Finding the biaxial strain in the (0001) plane that gives Bi2Te3 (R-3m) a target band gap

This page tracks a search for the biaxial strain in the (0001) plane that brings the band gap of Bi2Te3 (R-3m) to 0.24 eV within 0.01 eV, with each run done in ABINIT at the PBE+D3 level. The crystal structures used here had been relaxed beforehand with PBE+D3(BJ). Runs are only possible at the following settings: -0.5, 0, +0.5 and +1 %.

The first run, at +0.5 %, gives 0.21 eV. Since the value is too low and one point alone gives no direction, we try +1 % next, which yields 0.19 eV. The last step went the wrong way, so the next run is on the other side, at 0 %. It gives 0.24 eV. This meets the tolerance, and the search is finished.